This section follows a search for the share of Be replaced by Mg that gives BeTe (zinc blende) an electronic permittivity of 5.9, within 0.1, the electronic permittivity being calculated with LDA in VASP. Only the settings 0, 25, 75 and 100 % are open to calculation, which means that the value in question has to be located within this fixed set.

We begin at 75 %, where the calculation gives 6.1.

The value so far lies above the target, but one run alone does not reveal the direction in which to move, so a second is made at 0 %, giving 7.5.

This moved away from the target, so we turn to the other side and try 100 %, which gives 5.6.

The search therefore stops here. The target value 5.9 lies between the results for the adjacent settings 75 % and 100 %, but both miss it by more than the tolerance allows. The better of the two is 75 %, with 6.1, while a straight line through both results meets the target at approximately 85 %.